This search seeks the pressure for which BaTiO3 (R3m) has a minimum direct gap of 2.00 eV, with a tolerance of 0.01 eV. Each run is a vdW-DF-cx calculation performed in SIESTA. Within this study, a crystal can be evaluated at 0, 4, 8 and 16 GPa only.

The first run, at 0 GPa, gives 2.55 eV. The initial calculation was made at an extreme setting and produced a value above the target. This leaves only settings on one side, and the search proceeds to 8 GPa, for which the result is 2.00 eV. This value satisfies the tolerance, and the search therefore ends.